Screening crystals of space group Imm2 by mean nearest-neighbour distance

Here is the search for a mean nearest-neighbour distance of 2.584 Å, within 0.010 Å, among 13 crystals of space group Imm2. Each candidate was calculated in turn with r2SCAN+SOC in the unnamed code.

For guidance I had the mean atomic mass of all candidates already, as in this table.

| candidate | mean atomic mass (u) |
|---|---|
| Ga3Sb2P | 80.61 |
| Ga3Sb2As | 87.94 |
| HfAu7Pt | 194.71 |
| Mg3SeS2 | 36.00 |
| Be4CdSe4S | 49.64 |
| Zn3SeS2 | 56.54 |
| Cu2SnTe3 | 104.77 |
| W4Si3Ge5 | 98.56 |
| HfTaWC3 | 96.55 |
| W4Si7Ge | 83.72 |
| Cd3SeS2 | 80.05 |
| In2S3 | 65.16 |
| Hg3SeS2 | 124.14 |

For crystals of space group Imm2, previous results suggest that the mean atomic mass and the mean nearest-neighbour distance mostly rise together. Candidates with a higher mean atomic mass should therefore have a larger mean nearest-neighbour distance, and I chose on that basis.

First up was Ga3Sb2P, with a result of 2.464 Å. Too low, so I picked Cu2SnTe3, whose mean atomic mass of 104.77 u is higher. Its result was 2.611 Å. The last two results, joined by a straight line, point to a mean atomic mass of about 100.33 u. Among those left, W4Si3Ge5 is closest with 98.56 u. Its result was 2.624 Å. That moved away from the target. So for W4Si3Ge5 the mean atomic mass alone doesn't decide it. To bring the value down, I chose W4Si7Ge, with a lower mean atomic mass of 83.72 u, and it gave 2.582 Å. This one fits, and the search ended after four runs.